Using PW91 in SIESTA, we look for the biaxial strain in the (100) plane at which the density of KMgAs (P4/nmm) equals 2.85 g/cm³ to within 0.01 g/cm³. We can run the calculation at -3, -1.5, 0, +1.5 and +3 %, and at no other setting.

At 0 %, the first calculation gives 2.77 g/cm³.

The result so far is too low, and stretching a crystal usually lowers its density. On that basis the search continues with −1.5 %, which returns 2.84 g/cm³. With this result inside the tolerance, the search is complete. It took two runs in total.